# Finding the biaxial strain in the (110) plane that gives SiGe2 (I-4m2) a target in-plane stress

The aim is to find the biaxial strain in the (110) plane at which SiGe2 (I-4m2) has an in-plane stress of 2.6 GPa (tolerance 0.3 GPa). Calculations were run with rev-vdW-DF2 in CP2K. The available settings are limited to -2, -1, +1 and +2 %.

Starting at -2 %, the value obtained is -2.9 GPa. The current value is too low, and more stretching needs more tensile stress. The search therefore continued with -1 %, which produced -1.4 GPa. From a linear estimate the target should lie at roughly +1.7 %. The run is made at +2 %, the closest available setting, and returns 2.5 GPa. This meets the target within the tolerance, and the search finished after three runs.